Among 16 crystals that contain silicon, we look for one whose Debye temperature equals 562.66 K to within 10.00 K. The Debye temperature is calculated with PET-OMat-S in UPET, one candidate after another.

From earlier calculations we already know the volume per atom of each candidate, as listed in the following table.

```
candidate	volume per atom (Å³)
WSiGe (Pmmn)	14.55
CoRu3Si3Ge (Pm)	13.56
TaSi2 (Fddd)	14.72
W2Mo2Si7Ge (P4mm)	13.83
TiFe6Si6 (P6/mmm)	12.05
Si5PbN8 (I-4)	10.93
HgRu2Si (P4/mmm)	15.08
TiMoSi2 (R-3m)	15.99
WMoSi4 (P2_1/m)	13.62
Pd4Si3Ge (P2_1)	15.45
Co2Pd2SiGe (Pm)	13.13
ZrCu2Si2 (I4/mmm)	14.47
SiGe (P-6m2)	22.00
HfNbW2Si4 (Pmm2)	16.07
PdSi (CsCl type)	14.28
Si2Ge7Sn (Imm2)	24.25
```

Since earlier results for crystals that contain silicon mostly pair a larger volume per atom with a lower Debye temperature, we can use the volume per atom to steer the search among these candidates.

Beginning with Si2Ge7Sn, we find a Debye temperature of 337.85 K. As the last result is too low, we pick HfNbW2Si4, whose volume per atom of 16.07 Å³ is smaller, and find 330.00 K. Against the rule of thumb, the result for HfNbW2Si4 moved away from the target, so the volume per atom alone does not settle the matter. We proceed with the next step. To raise the result, a candidate with a smaller volume per atom is selected: Si5PbN8 (10.93 Å³), giving 706.66 K. If we draw a straight line through the last two results, the target falls at a volume per atom of roughly 12.90 Å³. The closest remaining candidate is Co2Pd2SiGe, at 13.13 Å³, which yields 336.11 K. A linear estimate from the last two results places the target near a volume per atom of 11.78 Å³. Among those left, TiFe6Si6 comes closest with 12.05 Å³, and the calculation gives 567.60 K. The result lies close enough to the target of 562.66 K, and this crystal is therefore the one sought.